At which biaxial strain in the (001) plane does HfNb3O8 (Immm) reach a density of states near the Fermi level of 0.520 states/eV per atom, within 0.005 states/eV per atom? This is determined by calculations with PBE in SIESTA. Calculations are available only at -3, -2, -1 and 0 %.

A first calculation at -2 % gives 0.488 states/eV per atom.

The result is too low. A second point at 0 % is needed to establish the direction. It gives 0.553 states/eV per atom.

The last two runs, joined by a straight line, give an estimate of -1.0 %. At -1 %, the nearest setting available, the result is 0.522 states/eV per atom.

The result matches 0.520 states/eV per atom within the tolerance. The search ends after three runs.